Target: volume per atom of NbN (WC type) equal to 10.71 Å³ within 0.01 Å³, varying strain along [11-20] under uniaxial stress. Method PBEsol, code unnamed. There are no runs outside -2, -1, 0, +1 and +2 %, so intermediate settings cannot be checked.

A first run at +2 % yields 10.77 Å³.

The value so far is too high. Since stretching a crystal usually gives it more volume, the next setting to try is 0 %, which gives 10.65 Å³.

A straight line through the last two runs hits the target at about +1.0 %. The nearest available setting is +1 %, which gives 10.71 Å³.

That is within the tolerance of the target, so the search stops here after three runs.